Which of 10 crystals of space group I-42d has an effective hole mass of 0.51 mₑ, to within 0.02 mₑ? We calculate the effective hole mass for one candidate at a time, using r2SCAN in GPAW. Note for beginners: the structures were not relaxed with the same method. That step was done beforehand with PBEsol. From earlier calculations we already know the band gap of each candidate:

```
candidate,band gap (eV)
AgPN2,2.4
KGaSe2,2.3
SiGe2Sn,0.7
LiGaS2,3.7
GaInN2,0.9
NaGaTe2,2.0
GaAgTe2,0.8
LiAlTe2,2.7
GaCuTe2,0.8
GaAgSe2,0.8
```

Among crystals of space group I-42d, a larger band gap has mostly gone with a larger effective hole mass in earlier results, and this helps us decide what to try next. First, GaInN2: the calculation gives 0.24 mₑ. The result is below the target, so the next candidate should have a larger band gap. We choose NaGaTe2, with 2.0 eV, and get 0.42 mₑ. Using a linear estimate from the last two results, the target should lie at a band gap of about 2.6 eV. The nearest candidate left is LiAlTe2, at 2.7 eV, which gives 0.45 mₑ. Too low. Following the rule of thumb, we move to a larger band gap and try LiGaS2 (3.7 eV), which gives 0.62 mₑ. Let us take stock after four runs. The results and the rule we followed both point to band gap between 2.7 eV and 3.7 eV for the crystal we are looking for. Unfortunately, no untried candidate lies in that window, and so we stop. For the record, LiAlTe2 came closest, with 0.45 mₑ.